Which of these 10 crystals that contain carbon has a density of 3.9 g/cm³, within 0.3 g/cm³? To answer that, the candidates were calculated one at a time with MS2 in GPAW. The mean atomic mass of every candidate was known beforehand. Here it is:

\begin{tabular}{lr}
\hline
candidate & mean atomic mass (u) \\
\hline
Ga4SeC2S (I-4) & 52 \\
ZrC (rock salt) & 52 \\
TiC (rock salt) & 30 \\
SnC (P6\_3mc) & 65 \\
NbC (rock salt) & 52 \\
Hf3CN2 (P-3m1) & 96 \\
MnRh3B2C2 (P-6m2) & 51 \\
HfC (rock salt) & 95 \\
SiC (rock salt) & 20 \\
TaWCN (Pmm2) & 98 \\
\hline
\end{tabular}

Earlier results for crystals that contain carbon show that those with a higher mean atomic mass mostly have a higher density. That gives a sensible way to choose which candidate to try.

I started with MnRh3B2C2, which gives 8.8 g/cm³.

Too high, so the next choice is a crystal whose mean atomic mass is lower. That is SiC, at 20 u, and it comes out at 4.1 g/cm³.

With 4.1 g/cm³, SiC is close enough to 3.9 g/cm³. That makes two runs altogether.